**Finding the strain along [11-20] under uniaxial stress that gives WMo3Te4S4 (P3m1) a chosen density**

For WMo3Te4S4 (P3m1), the density depends on the strain along [11-20] under uniaxial stress. We look for the setting that gives 7.209 g/cm³, within 0.005 g/cm³, using rev-vdW-DF2 in VASP. The available settings are limited to -2.25, -1.5, -0.75 and 0 %. Other settings cannot be computed.

The search begins at −1.5 %, and this run gives 7.241 g/cm³. Here the result is too high. Since stretching a crystal usually lowers its density, we can tell where to look rather than guess. The next run uses −0.75 %, and it yields 7.207 g/cm³. The result lies within the tolerance, so no further runs are needed. An interpolation between the runs puts the exact value of 7.209 g/cm³ at about −0.794 %.